We have been determining, by calculation with AM05 in SIESTA 5.4.2, which strain along [001] under uniaxial stress gives GaCuBTe4 (I-4) a volume per atom of 25.66 Å³ to within 0.02 Å³. The calculations could only be carried out at -3, -2, -1 and 0 %, so the answer has to be read from these settings.

The search opened with a run at 0 %, which gave 25.93 Å³.

Since stretching a crystal usually gives it more volume, and the value found so far was too high, the search shifted to -1 %, where the result was 25.80 Å³.

A linear estimate from the latest two points places the target at roughly -2.1 %, and the run at the nearest setting, -2 %, returned 25.67 Å³.

This lies within the tolerance, so the search ended here after three runs.